Which of 11 bismuth-doped crystals that contain germanium has a substitution energy of 1.520 eV, within 0.100 eV? The substitution energy is calculated with PBEsol in VASP for one candidate at a time. Listed below is the distance to the site's neighbours of each candidate, taken from earlier calculations.

| candidate | crystal structure | defect | mean distance to neighbours (Å) |
|---|---|---|---|
| Ge3Sn3N8 | P-6 | Bi-doped, cell of 28 atoms | 2.177 |
| Ge7Sn | P3m1 | Bi-doped, cell of 32 atoms | 2.716 |
| Si2GeSnC2 | P3m1 | Bi-doped, cell of 24 atoms | 2.407 |
| GeSn3O8 | Pmmm | Bi-doped, cell of 24 atoms | 2.170 |
| Si7Ge | P3m1 | Bi-doped, cell of 32 atoms | 2.621 |
| GeTe | R3m | Bi-doped, +1% biaxial strain in the (0001) plane, cell of 32 atoms | 2.954 |
| Mg2SiGeO6 | R3 | Bi-doped, cell of 40 atoms | 2.324 |
| Si7Ge3Sn2 | P3m1 | Bi-doped, cell of 36 atoms | 2.652 |
| SiGeO4 | C222_1 | Bi-doped, cell of 24 atoms | 2.107 |
| GeSnSb4Te8 | – | Bi-doped, sheet, cell of 28 atoms | 3.074 |
| GeSn2Te4 | P-1 | Bi-doped, cell of 35 atoms | 3.115 |

Since earlier results for bismuth-doped crystals that contain germanium show a larger distance to the site's neighbours mostly going with a lower substitution energy, the candidates are chosen accordingly. For Bi-doped GeTe, the first candidate, the result is 0.924 eV. Too low a result calls for a smaller distance to the site's neighbours, and Bi-doped Ge7Sn, with 2.716 Å, gives 0.823 eV. For Bi-doped Ge7Sn, the result moved away from the target, against the rule of thumb, so the distance to the site's neighbours is evidently not all that counts. The search goes on. With the result below the target, Bi-doped Si7Ge is chosen for its smaller distance to the site's neighbours of 2.621 Å. It gives 1.568 eV. The crystal thus meets the target within the tolerance, and the search ended.